### Pressure and the minimum direct gap of LaAgO2 (R-3m)

Using PBEsol in the unnamed code, I searched for the pressure at which LaAgO2 (R-3m) has a minimum direct gap of 2.94 eV, within 0.01 eV. I can only run the calculation at the following settings: 0, 2.5, 5 and 10 GPa.

My first run was at 0 GPa, and the result is 2.97 eV. At the extreme setting used first, the result was too high. I therefore turned to the remaining side and ran 2.5 GPa, which gives 2.93 eV. The result meets the target of 2.94 eV within the tolerance, so the search ends after two runs.